Among 13 films that contain phosphorus, I am looking for one with an ionisation energy of 5.64 eV, within 0.05 eV. I calculate the ionisation energy one candidate at a time with HSEsol in VASP 6.6.1. The crystal structures used here had already been relaxed with PBEsol before I ran these calculations. The table below gives the band gap of each candidate, as known from earlier calculations.

```
candidate,crystal structure,film,band gap (eV)
Ga2AsP(11-20),R3m,5.9 Å,0.8
In20As3P15N2(11-20),–,"10 Å, N at the surface",1.4
In4AsPN2(100),–,"8 Å, As at the surface",1.6
InP(110),zinc blende,12.5 Å,1.8
SrInP(001),–,"9 Å, In at the surface",0.6
GaInBP3(11-20),P3m1,3.7 Å,2.3
AlIn2AsP2(11-20),P3m1,6.1 Å,1.1
In20Sb2As3P15(11-20),–,"10 Å, Sb at the surface",1.4
Ca2ZrGeB2P2(100),–,"8 Å, Zr at the surface",0.4
In3SbAsP(11-20),P3m1,8.7 Å,1.5
In4AsP3(11-20),–,"10 Å, As at the surface",1.5
PaSbP(100),–,"9 Å, P at the surface",0.4
In3As2P(11-20),P3m1,6.4 Å,1.0
```

To choose the next candidate, I relied on earlier results for films that contain phosphorus: in these, a larger band gap mostly comes with a higher ionisation energy. First I calculated In3SbAsP(11-20), and the ionisation energy is 5.31 eV. Since the result is too low, I moved to InP(110), whose band gap is larger at 1.8 eV. The result is 5.66 eV. I therefore ended the search here, since this is the crystal I set out to find.